The task is to find, among 8 point defects in crystals that contain vanadium, a crystal whose substitution energy is 2.194 eV. A deviation of 0.100 eV is allowed. The calculations use r2SCAN+D3(BJ)-ATM in the unnamed code, one crystal after another. Start with what is known. Earlier calculations give the following changes in volume per atom for the candidates.

```
candidate	crystal structure	defect	change in volume (%)
V3Ge	Pm-3n	Ga-doped, cell of 32 atoms	0.16
BiVO4	I4_1/amd	S-doped, cell of 36 atoms	3.77
Sr3V2O8	R-3m	S-doped, cell of 52 atoms	2.72
LaVO4	P2_1/c	Ta-doped, cell of 24 atoms	1.78
Na3VO4	I-42m	Ti-doped, cell of 32 atoms	1.35
VCu3S4	P-43m	Mo-doped, cell of 32 atoms	0.94
V2AlC	P6_3/mmc	B-doped, cell of 32 atoms	0.58
ScVO4	I4_1/a	Bi-doped, cell of 24 atoms	4.04
```

For point defects in crystals that contain vanadium, earlier results link the two properties: a larger change in volume per atom mostly comes with a higher substitution energy. This tells us which candidate to try.

For Ga-doped V3Ge, the first candidate, we get 0.739 eV.

The value falls short of the target. Next is Mo-doped VCu3S4, with a larger change in volume per atom, namely 0.94 %. The calculation gives 2.227 eV.

This matches the target of 2.194 eV, so this crystal is the answer.